## Finding a suitable minimum direct gap among crystals that contain magnesium

The aim is to find, among 10 crystals that contain magnesium, a crystal with a minimum direct gap of 1.7 eV, allowing 0.1 eV. Calculations with revPBE in GPAW are done for one candidate after another. The formation energy of every candidate is already known from earlier calculations and is collected below.

| candidate | structure | formation energy (eV/atom) |
|---|---|---|
| MgGeSeS | R3m | -0.680 |
| MgSnSeS | R3m | -0.763 |
| MgZn2SeS2 | P3m1 | -0.942 |
| NaMgAs | P4/nmm | -0.645 |
| MgPb2SeS2 | Immm | -0.719 |
| MgPbSeS | R3m | -0.847 |
| MgO | zinc blende | -2.450 |
| MgZnO2 | R3m | -1.885 |
| MgPbTeSe | R3m | -0.699 |
| MgSe | rock salt | -1.195 |

Among crystals that contain magnesium, a higher formation energy has mostly gone together with a smaller minimum direct gap in earlier results, and the search makes use of this.

The first candidate is MgPb2SeS2, and its minimum direct gap comes out as 1.4 eV. As the value is too low, the next candidate should have a lower formation energy. For MgZn2SeS2, with -0.942 eV/atom, the calculation gives 1.6 eV. The search thus ends with this crystal, which matches the target of 1.7 eV within the tolerance. In total it took two runs.